The pressure that gives Si7Ge3 (Imm2) a chosen lattice parameter a

The task is to find the pressure that brings the lattice parameter a of Si7Ge3 (Imm2) to 3.779 Å, within 0.004 Å. Each run uses LDA in CP2K. Only the settings 0, 2, 4 and 6 GPa are available for this search.

The first run, at 0 GPa, gives 3.851 Å. The current value is too high. It is known that pressure usually shortens the lattice parameters. This points the search to 4 GPa, and the run there gives 3.800 Å.

A straight line through the two latest results meets the target near 5.6 GPa. The closest available setting is 6 GPa, which gives 3.777 Å. With this result inside the tolerance, the search concludes after three runs.

The table below lists every run described above, in the order of execution.

\begin{tabular}{lr}
\hline
pressure (GPa) & a (Å) \\
\hline
0 & 3.851 \\
4 & 3.800 \\
6 & 3.777 \\
\hline
\end{tabular}